Which of 12 crystals that contain molybdenum has a density of 7.5 g/cm³, within 0.2 g/cm³? We calculate the density one candidate at a time with PBE in GPAW 26.7.0. The following table gives the known mean atomic mass for all candidates.

```
candidate          mean atomic mass (u)
TiMo2 (CdI2 type)                 79.92
NbMoN2 (P-6m2)                    54.22
MnMoP2 (P-3m1)                    53.21
TaMoAs4 (Cm)                      96.10
TaMo2C3 (P-6m2)                   68.15
AgMo3 (Pm-3n)                     98.93
WMoTeO9 (P3m1)                    45.95
WMo3Si8 (Immm)                    58.03
TaMoN (R3m)                       96.97
AlMo6Sn (Pm-3)                    90.17
Ta2MoC3 (I4/mmm)                  82.31
MoC2 (I4/mmm)                     39.99
```

Earlier results for crystals that contain molybdenum show that those with a higher mean atomic mass mostly have a higher density. This guides the choice of candidates.

The first result, for WMoTeO9, is 5.5 g/cm³.

This is too low, so the next candidate has a higher mean atomic mass: TaMo2C3, with 68.15 u. It gives 10.5 g/cm³.

The straight line through the last two results reaches the target at a mean atomic mass of about 54.83 u. Next is NbMoN2, whose mean atomic mass of 54.22 u is nearest, and the result is 8.6 g/cm³.

Too high. The next choice is MnMoP2, whose mean atomic mass of 53.21 u is lower, and its result is 6.5 g/cm³.

Status: no match found. The rule guiding the search, together with the results so far, puts the required mean atomic mass between 53.21 u and 54.22 u. None of the candidates not yet computed lies there. Closest result: MnMoP2, with 6.5 g/cm³.